This search looks for the pressure at which the minimum direct gap of K2TeOF4 (Cmcm) comes to 4.7 eV, within 0.1 eV, using SCAN in VASP. The crystal structures come from a prior relaxation with r2SCAN. We can run calculations only at 0, 5, 10 and 20 GPa.

Starting at 0 GPa, the calculation gives 5.4 eV. The first run uses a setting at the end of the available range and gives a value that is too high. Only settings on one side remain, so the next run uses 10 GPa, which gives 4.9 eV.

Since the last step did not go far enough, the next run lies beyond it, at 20 GPa, and gives 4.7 eV. This value falls within the tolerance, and the search concludes.